# A survey of crystals of space group R3 for a prescribed formation energy

Among 13 crystals of space group R3, a crystal is sought with a formation energy of −2.241 eV/atom, within a tolerance of 0.100 eV/atom. The formation energy of each candidate is calculated in turn with PBE, using GPAW 26.7.0. The volume per atom of each candidate is known from earlier calculations and is listed below.

```
candidate   volume per atom (Å³)
Ru4SiGe3                  14.283
MgTi2GeO6                 11.260
Lu2AlGaO6                 11.158
Al4NiPt3                  14.355
Si5Sn3                    22.912
NaLiNbSbS6                25.416
Ru4SiSn3                  16.540
AlGaIn2Se6                24.049
LuAl2BiO6                 10.938
CoNi3Sn4                  16.312
HfTiCd2O6                 12.339
VAl2BiO6                  10.645
SrAl2SnO6                 11.071
```

Earlier results for crystals of space group R3 show that those with a larger volume per atom mostly have a higher formation energy, and this guides the choice of candidates.

The search begins with NaLiNbSbS6, whose formation energy is calculated to be −0.731 eV/atom.

Being too high, this value points to a crystal with a smaller volume per atom. Ru4SiSn3, with 16.540 Å³, is calculated next and gives −0.110 eV/atom.

With Ru4SiSn3, the result moves away from the target, in contrast to what the rule of thumb suggests. Since the volume per atom is clearly not decisive by itself, the search is continued. Since the value exceeds the target, the next candidate should have a smaller volume per atom. The choice falls on VAl2BiO6 (10.645 Å³), which gives −2.191 eV/atom.

Accordingly, this is the crystal that was looked for, and no further candidates need be examined.